The aim is to find the biaxial strain in the (001) plane that brings the mean nearest-neighbour distance of Nb2AlCu (Pmmm) to 2.6730 Å within 0.0040 Å, using PBEsol calculations performed in VASP. The available runs are restricted to the settings -1, 0, +1 and +2 %.

Starting at -1 %, the calculation returns 2.7423 Å. Because the initial run was made at the extreme setting and its value was too high, the search could continue in one direction only. At 0 % the value is 2.7182 Å.

A straight line through the last two runs reaches the target at about +1.9 %. The nearest available setting is +2 %, which gives 2.6710 Å. With this result the target of 2.6730 Å is met within the tolerance, and the search ends.